Which of these 10 crystals that contain gallium comes to an elastic constant C12 of 22 GPa, within 1 GPa? Each is calculated in turn with MACE-MPA-0 using MACE 0.3.16. The table lists the mean nearest-neighbour distance of every candidate, taken from earlier calculations.

<table>
<tr><th>candidate</th><th>structure</th><th>mean nearest-neighbour distance (Å)</th></tr>
<tr><td>LuGaO3</td><td>R3c</td><td>2.003</td></tr>
<tr><td>AlGaPN</td><td>P3m1</td><td>2.071</td></tr>
<tr><td>NaSrGa6</td><td>P4/mmm</td><td>3.025</td></tr>
<tr><td>Zn2GaAgTe4</td><td>I-42m</td><td>2.696</td></tr>
<tr><td>Al4Ga</td><td>I4/mmm</td><td>2.853</td></tr>
<tr><td>Ga2PN</td><td>P-4m2</td><td>2.130</td></tr>
<tr><td>Ga2BSbAs2</td><td>I-4m2</td><td>2.355</td></tr>
<tr><td>Al3Ga2AsP4</td><td>R3m</td><td>2.385</td></tr>
<tr><td>Ga5InAs4P2</td><td>R3</td><td>2.444</td></tr>
<tr><td>Ga2AsP</td><td>R-3m</td><td>2.584</td></tr>
</table>

Previous work on crystals that contain gallium shows that their mean nearest-neighbour distances and elastic constants C12 mostly move in opposite directions, which guides the selection.

We begin with Ga2AsP. Its elastic constant C12 comes out as 53 GPa.

The last value is too high. A larger mean nearest-neighbour distance points to Al4Ga, at 2.853 Å, which gives 61 GPa.

The result for Al4Ga moved away from the target, against the rule of thumb. So the mean nearest-neighbour distance is not all that counts, and the search continues. Since the value exceeds the target, NaSrGa6 follows, with a larger mean nearest-neighbour distance of 3.025 Å. It yields 22 GPa.

This result lies within the tolerance, which identifies the crystal being searched for.